HfTeS (single layer): maximum zone-centre phonon frequency without LO shift against biaxial strain in its plane

HfTeS (single layer): which biaxial strain in its plane gives a maximum zone-centre phonon frequency without LO shift of 259.79 cm⁻¹, to within 0.60 cm⁻¹? Calculations with MACE-MPA-0 in MACE 0.3.16 should answer this. Only -0.5, 0, +0.5 and +1 % can be run, and nothing else is available.

The first calculation, at 0 %, comes out at 263.70 cm⁻¹.

Too high so far, and one run does not show which way to move. Second run at +0.5 %: 260.03 cm⁻¹. This is close enough to 259.79 cm⁻¹, so the search ends here, after two runs.